**Finding the pressure that gives HgO (rock salt) a target volume per atom**

The target is a volume per atom of 13.6 Å³ for HgO (rock salt), with a tolerance of 0.1 Å³. We vary the pressure and compute each setting with MACE-MPA-0 in MACE 0.3.16. Runs are possible only at 0, 4, 8, 12 and 16 GPa, and the search therefore stays within this set.

We start at 12 GPa and obtain 13.9 Å³. The current value is too high. Since pressure lowers the volume per atom, the search moves to 16 GPa, which gives 13.6 Å³. This lies within the tolerance, and the search ends after two runs.